This report covers a search among 10 crystals that contain germanium for a formation energy of -0.26 eV/atom within 0.03 eV/atom. Each candidate is calculated separately with PBEsol in VASP. For each candidate, the volume per atom from earlier calculations is as follows.

```
candidate            volume per atom (Å³)
Ge5Te2Se2S (Imm2)                  23.198
Ti4Nb4Si5Ge3 (Pm)                  15.342
Be2GeSnAs4 (I-4)                   20.803
CaScGeH (P-6m2)                    18.789
Na2Ga2Si3GeO12 (P1)                10.792
BeGeSb2 (P3m1)                     25.000
Ge2SnPb (P-4m2)                    30.035
Zr2ZnNiGe2 (Immm)                  16.038
Ge5Sn2Se7 (C2/m)                   22.984
BaSr2CdSiGe4 (Cm)                  25.310
```

For crystals that contain germanium, earlier results link a larger volume per atom to a mostly higher formation energy. The next candidate is chosen on that basis.

1. The search begins with Ge5Te2Se2S, for which the result is -0.15 eV/atom.
2. The value exceeds the target. Next is Ge5Sn2Se7, which has a smaller volume per atom (22.984 Å³). Result: -0.28 eV/atom.

Ge5Sn2Se7 meets the target with -0.28 eV/atom, after two runs.